Which of 13 crystals of space group R-3m that contain molybdenum has a formation energy of 0.23 eV/atom, within 0.03 eV/atom? To answer this, PBE calculations are run in GPAW on one candidate after another. For each candidate, the mean nearest-neighbour distance is already known from earlier calculations. These values are listed below.

| candidate | mean nearest-neighbour distance (Å) |
|---|---|
| NbMo2B6 | 1.96 |
| NbMo | 2.74 |
| MoB2 | 1.94 |
| TiMoN2 | 2.12 |
| TaMoSi2 | 2.52 |
| TaMo | 2.76 |
| NbMoN2 | 2.19 |
| HfMoC2 | 2.23 |
| Zn12WMo | 2.72 |
| ZrMoC2 | 2.24 |
| Al4NiRhMo2 | 2.59 |
| CrMoC2 | 2.11 |
| TiMo2B6 | 1.95 |

For crystals of space group R-3m that contain molybdenum, it is known from earlier results that the mean nearest-neighbour distance and the formation energy mostly rise together: those with a larger mean nearest-neighbour distance tend to have a higher formation energy. This served as a guide in choosing. As a starting point, CrMoC2 is calculated, giving a formation energy of 0.08 eV/atom. As this is below the target, the next candidate is ZrMoC2, whose mean nearest-neighbour distance of 2.24 Å is larger. Its calculation yields −0.49 eV/atom. The calculation for ZrMoC2 departs from the expected trend and moves away from the target. This indicates that other factors besides the mean nearest-neighbour distance play a part. The search continues with the remaining candidates. With the result too low, TaMo is chosen next for its larger mean nearest-neighbour distance of 2.76 Å. It gives 0.24 eV/atom. Since this lies within the tolerance, the crystal in question is the one sought, and the search stops after three runs.